The task was to find a crystal with an ionisation energy of 5.368 eV, within 0.050 eV, among 8 single layers. Calculations used HSE06@PBE in GPAW, one crystal after another. The crystal structures had been relaxed with r2SCAN+D3(BJ) before these calculations.

Earlier work had computed the band gap for all candidates. The values follow.

| candidate | band gap (eV) |
|---|---|
| AuBr | 2.9 |
| ZnI2 | 3.8 |
| WMo2Se6 | 2.0 |
| CdI2 | 3.3 |
| SnH4N2F2 | 5.0 |
| Hg4TeSO8 | 3.7 |
| W2SeS3 | 2.3 |
| HgI2 | 2.9 |

The choice followed earlier results for single layers. In these, the ionisation energy was mostly higher where the band gap was larger.

1. We started with ZnI2. It gave 6.633 eV.
2. Too high. The next candidate needed a smaller band gap. W2SeS3 had 2.3 eV and gave 5.706 eV.
3. The result was above the target. We chose WMo2Se6, whose band gap was smaller at 2.0 eV. It gave 5.364 eV.

This was the crystal we were looking for. The search stopped.